This study searches 10 crystals that contain nitrogen for a maximum zone-centre phonon frequency without LO shift of 1002.06 cm⁻¹ within 10.00 cm⁻¹. Each candidate is evaluated in turn with PBE as implemented in the unnamed code.

For each candidate, the mean atomic mass is available in advance and is shown below.

```
candidate   structure  mean atomic mass (u)
AlW2N        P6_3/mmc                102.17
Sc3In2N5         R-3m                 43.45
ScInN2             C2                 46.95
Sc2AlGa3N6         Cm                 34.18
Mg2SiSnN4         I-4                 31.43
Hf3Si3N8          P-6                 52.27
Mg6Zn2GaN      P4/mmm                 36.03
ZrTi5N6          C2/m                 34.55
Y3GaN4           R-3m                 49.06
Si3N4            P31c                 20.04
```

Previous results for crystals that contain nitrogen reveal an inverse correlation: those with a higher mean atomic mass mostly exhibit a lower maximum zone-centre phonon frequency without LO shift. This informs the order of evaluation.

Mg6Zn2GaN is calculated first and gives 631.22 cm⁻¹. With the value too low, a lower mean atomic mass is sought, and Mg2SiSnN4 (31.43 u) is selected. It returns 749.81 cm⁻¹. Since the result lies below the target, the next candidate should have a lower mean atomic mass. The choice is Si3N4 (20.04 u), giving 997.81 cm⁻¹. This crystal thus satisfies the target, and the search ends after three runs in total.